I looked for the biaxial strain in the (001) plane at which Sc2InN3 (I4/mmm) has a volume per atom of 12.26 Å³, allowing 0.02 Å³ either way, using PET-OMat-S in UPET 0.3.1. Please keep in mind that the runs are restricted to -0.75, 0, +0.75 and +1.5 %.

The calculation at 0 %, the first of the series, gave 12.06 Å³.

It is known that stretching a crystal usually gives it more volume. As the value was too low, the next run used +0.75 %, and the result was 12.16 Å³.

On a straight line through the two latest runs, the target falls at about +1.50 %. The run at +1.5 %, the closest available, gave 12.27 Å³.

With this result the target is met within the tolerance, after three runs.